### Matching a desired density of states near the Fermi level within a set of crystals that contain tungsten

In this example we ask which of 10 crystals that contain tungsten has a density of states near the Fermi level of 0.501 states/eV per atom, within 0.020 states/eV per atom. The density of states near the Fermi level is calculated for one candidate at a time, using LDA in SIESTA 5.4.2. The crystal structures used here had previously been relaxed with PBEsol.

To guide the search we use the mean atomic mass, which is known for each candidate and shown in the following table.

| candidate | structure | mean atomic mass (u) |
|---|---|---|
| Ta2WMo2 | Fmmm | 147.53 |
| Nb2W2C3 | I4/mmm | 84.22 |
| VWN | P4/nmm | 82.93 |
| AgW4 | I4/mmm | 168.65 |
| ZrWC2 | P-6m2 | 74.77 |
| W3SiC4 | P-43m | 78.46 |
| NbWSe4 | Cmmm | 98.77 |
| WMo2 | Fmmm | 125.25 |
| Ba2PdWO6 | Fm-3m | 66.09 |
| TiWSi2Ge2 | C2 | 72.19 |

To choose among the candidates, we can draw on earlier results for crystals that contain tungsten. In these, crystals with a higher mean atomic mass mostly have a higher density of states near the Fermi level. A first calculation is made for Ta2WMo2. The result is 0.541 states/eV per atom. The result lies above the target. We therefore turn to WMo2, which has a lower mean atomic mass of 125.25 u, and obtain 0.580 states/eV per atom. The result for WMo2 has moved away from the target, contrary to the rule of thumb. This shows that the mean atomic mass is not the only factor that matters. Since the value is too high, the next candidate should have a lower mean atomic mass. We take Nb2W2C3 (84.22 u) and find 0.509 states/eV per atom. With this result we have found the crystal we were looking for, and no further candidates need to be examined.